# Maximum zone-centre phonon frequency without LO shift of MgZnAsF (P3m1) as a function of pressure

Task: find the pressure at which MgZnAsF (P3m1) has a maximum zone-centre phonon frequency without LO shift of 411.56 cm⁻¹, give or take 1.00 cm⁻¹. Each run uses PBEsol in the unnamed code. Only a fixed set of settings is allowed: 0, 2, 4 and 6 GPa.

At 4 GPa, the starting point, the value is 420.49 cm⁻¹.

That is too high. A second point is needed to see the trend. At 0 GPa the value is 402.25 cm⁻¹.

From the last two runs, a linear estimate gives roughly 2.0 GPa. The closest setting we can use is 2 GPa. There the value is 411.54 cm⁻¹.

That lies within the tolerance. The search is complete after three runs.

All of these runs are collected in the following table. They appear in the order they were carried out.

| pressure (GPa) | max. phonon at Γ, no LO shift (cm⁻¹) |
|---|---|
| 4 | 420.49 |
| 0 | 402.25 |
| 2 | 411.54 |